Screening crystals that contain sulfur for a specified effective hole mass

Of 11 crystals that contain sulfur, which reaches an effective hole mass of 0.265 mₑ, within 0.020 mₑ? Calculations with EV93 in VASP 6.6.1 answer this, one candidate at a time. The structures used here were relaxed with r2SCAN in advance. Earlier calculations give the band gap for each candidate, as follows.

| candidate | structure | band gap (eV) |
|---|---|---|
| LiAlS2 | I-42d | 4.3 |
| MgCdSnS3 | P3m1 | 0.9 |
| LiGaS2 | I-42d | 3.7 |
| In2TeS4 | I4/m | 1.9 |
| Sr2Au2SeSF2 | P4mm | 0.8 |
| Zn2CdHgS4 | R3m | 1.3 |
| MgGeSnS3 | P3m1 | 0.5 |
| MgSnPbS3 | P3m1 | 0.5 |
| CdHg2SeS2 | Cmc2_1 | 0.5 |
| AlGaAu2S4 | I-4 | 0.9 |
| Mg2CdSeS2 | Cmc2_1 | 3.1 |

For crystals that contain sulfur, earlier results link a larger band gap to a larger effective hole mass in most cases. The choice follows this rule.

The search starts with AlGaAu2S4, which gives 0.596 mₑ. Too high. Next is a crystal with a smaller band gap: MgGeSnS3, at 0.5 eV. It gives 0.246 mₑ. This meets the target within the tolerance, so the search ends here with this crystal.